For SiGeSn2O8 (Cmmm), the minimum direct gap is to reach 0.90 eV, within 0.02 eV. The biaxial strain in the (001) plane needed for this is found with PBEsol calculations in GPAW. The structures used here come from an earlier relaxation with PBE. The calculations cover only the settings 0, +1.5, +3 and +4.5 %.

A first run is made at 0 %. The result is 1.04 eV. Too high a result at the end of the range leaves only one direction open. The first run gave such a result. The next run therefore uses +1.5 %. It yields 0.89 eV. This lies close enough to the target of 0.90 eV. The search stops after two runs.